**Finding the biaxial strain in the (110) plane that gives ReTe2 (Pa-3) a wanted mean nearest-neighbour distance**

Using PBE in the unnamed code, the mean nearest-neighbour distance of ReTe2 (Pa-3) is calculated at several values of the biaxial strain in the (110) plane until it comes to 2.715 Å, within 0.001 Å. Only the following settings can be run: -1.6, -0.8, 0, +0.8 and +1.6 %.

Run 1 is at 0 %. It gives 2.708 Å. So far the result is too low. From physics we know that stretching a crystal usually moves its atoms apart. Following that, the next run is at +0.8 %, which gives 2.711 Å. The linear estimate from the last two runs is about +1.87 %. The nearest setting that can be used is +1.6 %. It gives 2.714 Å. The result falls within the tolerance. No further runs are needed.